Among 15 crystals of three elements, which has a longitudinal speed of sound of 5.40 km/s, within 0.20 km/s? To find out, we calculated the longitudinal speed of sound of one candidate at a time with PBEsol in the unnamed code. The following table lists the volume per atom of each candidate, taken from earlier calculations.

| candidate | volume per atom (Å³) |
|---|---|
| Al6SbP5 (P3m1) | 21.7 |
| Al4GaSb5 (R3m) | 29.1 |
| Cu3AgBr4 (P-43m) | 23.4 |
| TiWN (R3m) | 11.9 |
| AlFe6Ge2 (P-62m) | 11.8 |
| Ti3InN2 (P6_3/mmc) | 12.4 |
| Ta3VN2 (P3m1) | 12.5 |
| W2MoC3 (P-6m2) | 10.2 |
| V6AlSn (Pm-3) | 14.1 |
| Li2NiO2 (Immm) | 9.2 |
| Ca3MgSe4 (Imm2) | 29.3 |
| Nb3MoN4 (P-6m2) | 10.3 |
| LaIrGe (I4_1md) | 22.1 |
| Ga4In3Sb7 (R3m) | 31.2 |
| Co3Ni2Si10 (C2/m) | 12.6 |

For crystals of three elements, earlier results indicate that the longitudinal speed of sound is mostly lower where the volume per atom is larger. The choice of candidates follows this trend. The first candidate is LaIrGe, whose longitudinal speed of sound comes out as 3.82 km/s. This is too low, so the next candidate should have a smaller volume per atom. We chose V6AlSn, with a volume per atom of 14.1 Å³, which gives 5.54 km/s. This crystal is the one we were looking for, and the search ends here.